At what share of In replaced by Ga does the mean nearest-neighbour distance of In2AsP (Pmn2_1) come to 2.3944 Å, within 0.0090 Å? This is settled by calculations with PET-OMAD-S in UPET. No settings other than 0, 25, 50, 75 and 100 % were accessible to the calculations.

The search starts at 25 %, which gives 2.4896 Å.

This is too high, and a single run does not show which way to go, so a second run is made at 0 %. It gives 2.5683 Å.

Drawn through the last two runs, a straight line meets the target at about 55 %. The next run is at 50 %, the nearest setting, and gives 2.4354 Å.

A straight line through the last two runs reaches the target at about 65 %. The nearest available setting, 75 %, gives 2.3978 Å.

The search thus ends after four runs, the target of 2.3944 Å being met within the tolerance.